At which strain along [100] under uniaxial stress does the volume per atom of TaNb2VO8 (P2/m) reach 12.205 Å³, within 0.006 Å³? Answered by MACE-MPA-0 calculations in MACE. The settings are limited to -2, -1, 0, +1 and +2 %.

First run at 0 %: 12.147 Å³. Because stretching a crystal usually gives it more volume and the current value is too low, +1 % is tried next. It gives 12.176 Å³. By a linear estimate the target lies at about +2.0 %. Next run at +2 %, the nearest setting: 12.204 Å³. This meets the target: +2 %, with 12.204 Å³, after three runs.